At which pressure does the lattice parameter a of Zr2Hf2NbN5 (I4/mmm) reach 3.169 Å, within 0.002 Å? This was determined with PET-OMAD-S calculations in UPET. Only the settings 0, 2.5, 5 and 10 GPa were accessible in the calculations.

The search begins at 10 GPa, where the result is 3.135 Å. The value obtained so far is too low. Since pressure usually shortens the lattice parameters, the next run uses 5 GPa, which gives 3.154 Å. Joining the last two runs by a straight line gives an estimate of about 1.1 GPa, and the closest setting that can be used, 0 GPa, gives 3.173 Å. With the target enclosed by the values at 0 GPa and 5 GPa, an intermediate setting, 2.5 GPa, is chosen, yielding 3.163 Å. No available setting meets the target. Between the neighbouring settings 0 GPa and 2.5 GPa the results bracket 3.169 Å, but both lie outside the tolerance. Linear interpolation gives about 1.0 GPa for the target, and the closest result is that of 0 GPa, at 3.173 Å.